## A target formation energy among crystals that contain rhenium

The goal is a crystal with a formation energy of -0.817 eV/atom, within 0.100 eV/atom. The candidates are 16 crystals that contain rhenium. We compute them one after another with LDA in SIESTA.

Known values of the mean nearest-neighbour distance, from earlier calculations, are listed for each candidate in the table.

| candidate | structure | mean nearest-neighbour distance (Å) |
|---|---|---|
| ReMoTe4 | Cm | 2.693 |
| ReWSn2S8 | P3m1 | 2.493 |
| Mn3Pt2Re3 | P-6m2 | 2.534 |
| ScRe6Ge6 | P6/mmm | 2.615 |
| TaAl10Re | P312 | 2.706 |
| TaReSeS3 | P3m1 | 2.430 |
| ZrReTe2S2 | P-6m2 | 2.630 |
| ReWSe3S | P3m1 | 2.480 |
| Ba2LiReO6 | Fm-3m | 2.088 |
| ReTeS | P6_3mc | 2.492 |
| ReWTe4 | Cm | 2.696 |
| ReW2O9 | P-3m1 | 1.870 |
| ReW2MoSe8 | Pm | 2.535 |
| VReTe2S2 | P-6m2 | 2.534 |
| ReMo3Se8 | Pmm2 | 2.514 |
| Re4TeSe5S2 | P3m1 | 2.512 |

In earlier results for crystals that contain rhenium, a larger mean nearest-neighbour distance usually accompanies a higher formation energy. Candidates are chosen with this in mind.

1. The first candidate is ReWSn2S8. Its formation energy comes out as -0.457 eV/atom.
2. The result is too high. We therefore pick a crystal with a smaller mean nearest-neighbour distance: TaReSeS3, at 2.430 Å. It gives -0.867 eV/atom.

With this result inside the tolerance, the search identifies this crystal and stops.